### Finding the biaxial strain in the (010) plane that gives Ti3TaAl8 (Imm2) a chosen in-plane stress

Here the task is to find the biaxial strain in the (010) plane that brings the in-plane stress of Ti3TaAl8 (Imm2) to 3.7 GPa, with a tolerance of 0.4 GPa. The runs are done with PET-OMat-S in UPET. Runs are possible at -2, -1, +1 and +2 %, and at no other settings.

At -1 % I obtain -2.1 GPa. So far the result is too low, and I know that more stretching needs more tensile stress. That points me to +2 %. It gives 3.5 GPa. That is within the tolerance, so I stop here.